Finding the biaxial strain in the (001) plane at which BaSrZr2O6 (P4/mmm) reaches a set minimum direct gap

Aim: find the biaxial strain in the (001) plane at which the minimum direct gap of BaSrZr2O6 (P4/mmm) reaches 3.530 eV, within 0.010 eV. Calculations with BLYP in Quantum ESPRESSO 7.5 answer this. Before these calculations, the structures had been relaxed with r2SCAN. Only the settings 0, +1.2, +2.4 and +3.6 % can be computed.

The search starts at +2.4 %. The result is 3.441 eV.

The result lies below the target. A second run at +1.2 % is needed to find the direction. It gives 3.532 eV. This is close enough. The search stops.